### Which pressure gives NiAu3 (Cu3Au type) the wanted mean nearest-neighbour distance

Using UPET with PET-OMat-S, we vary the pressure for NiAu3 (Cu3Au type) until its mean nearest-neighbour distance comes to 2.839 Å, within 0.002 Å. Calculations can be done at 0, 2, 4, 6 and 8 GPa only, which sets the resolution of the answer.

The first run, at 2 GPa, gives 2.825 Å. Setting 0 GPa is tried next and gives 2.838 Å. The choice follows from the last result being too low, since pressure usually brings the atoms closer together. With this, the target is met and the search is complete.